This section searches 10 crystals that contain scandium for one with a volume per atom of 23.9 Å³, within 0.6 Å³, calculating one candidate at a time with r2SCAN+D3(BJ) in the unnamed code. Already available for all candidates is the mean atomic mass, listed here.

| candidate | mean atomic mass (u) |
|---|---|
| ScZn2Ga3O8 (R-3m) | 36.6 |
| Sc2O3 (C2/m) | 27.6 |
| ScGaN2 (P3m1) | 35.7 |
| ScB3N4 (Imm2) | 16.7 |
| Sc2CN (P4/mmm) | 29.0 |
| YSc2Ga2N5 (Imm2) | 38.8 |
| Sc2TeSe (P3m1) | 74.1 |
| Sc2Bi2Te3Se3 (Cm) | 112.8 |
| YSc4N5 (C2/m) | 33.9 |
| ScGaIn2N4 (I-4) | 50.0 |

In earlier results for crystals that contain scandium, those with a higher mean atomic mass were mostly the ones with a larger volume per atom. This is used to pick the next candidate.

Starting with ScB3N4, the calculation gives 10.6 Å³. The next candidate, Sc2TeSe, has a higher mean atomic mass (74.1 u), as the last result was too low. It gives 24.6 Å³. Since the result is too high, the next candidate has a lower mean atomic mass. ScGaIn2N4, with 50.0 u, gives 14.0 Å³. In total, three runs were made. The results of those runs and the rule used to choose candidates suggest that the wanted crystal should have a mean atomic mass from 50.0 u to 74.1 u. No candidate left untried lies in that range. The closest result was 24.6 Å³, for Sc2TeSe.